Our goal was an in-plane stress of −2.493 GPa, within 0.500 GPa, for ZrHfN2 (C2/m). The question was which biaxial strain in the (001) plane gave this, and we found out by calculation with r2SCAN in VASP. We restricted ourselves to -1, -0.5, +0.5 and +1 %, because no calculations could be carried out at any other setting.

The first run, at +1 %, gave 4.941 GPa.
At this point the value was too high. We knew that more stretching needs more tensile stress, so we chose +0.5 % as the next setting, on the side that this pointed to. It gave 2.507 GPa.
The last two runs defined a straight line, which met the target at about −0.53 %. We chose −0.5 % as the nearest setting, and it gave −2.601 GPa.
This was within the tolerance, so the search stopped here.